The strain along [100] under uniaxial stress at which Ta2O5 (C2/c) attains a specified mean nearest-neighbour distance

The aim is to find the strain along [100] under uniaxial stress at which Ta2O5 (C2/c) attains a mean nearest-neighbour distance of 1.8945 Å (tolerance 0.0006 Å). Calculations with HSE06 in VASP 6.6.1 are used to answer this. Calculations are available only at the following settings: 0, +0.75, +1.5 and +2.25 %.

A first calculation is made at 0 %, with the result 1.8900 Å. At this stage the result is too low. It is known that stretching a crystal usually moves its atoms apart. The search therefore moves to +0.75 %, where the value is 1.8927 Å. On a linear estimate from the last two runs, about +1.25 % is required. The run at +1.5 %, closest to this, gives 1.8955 Å. The results for the adjacent settings +0.75 % and +1.5 % enclose the target of 1.8945 Å, yet both lie outside the tolerance. The search thus ends without a match. The better of the two is +1.5 %, at 1.8955 Å. Linear interpolation between the results indicates a crossing at about +1.23 %.